It is to be found which of 15 crystals of space group Cm that contain sulfur reaches a band gap of 1.61 eV to within 0.10 eV. For this, r2SCAN calculations in VASP are run on one candidate at a time. Relaxation of the crystal structures was carried out earlier with PBEsol.

Known values of the mean atomic mass are available for every candidate, as listed here.

```
candidate   mean atomic mass (u)
HfSeS                      96.51
Hg2SeS                    128.05
As2Te2S                    87.42
ZrTi3SO7                   31.57
Cd2SeS                     83.96
CoNiSnS4                   52.08
Mg6TeSe2S3                 43.96
MgZn2CdS4                  49.46
Zn2CdHgS4                  71.50
Ge4Te2SeS                  82.09
Pt3TeSe4S                 117.86
MnCdSeS                    69.59
TiSeS                      52.97
Zn4Te2SeS                  78.47
Zn2SeS                     60.45
```

Among crystals of space group Cm that contain sulfur, a higher mean atomic mass has mostly been found together with a smaller band gap in earlier results. The choice of the next candidate is guided by this.

A first calculation was made for Zn2CdHgS4, giving 1.36 eV. The value is too low. The search moves to a lower mean atomic mass. For Zn2SeS, with 60.45 u, the result is 2.28 eV. According to a straight line through the last two results, a mean atomic mass of about 68.50 u is needed. The nearest remaining candidate, MnCdSeS (69.59 u), gave 1.62 eV. The result matches the target, 1.61 eV, and this crystal is accepted. The search is completed after three runs.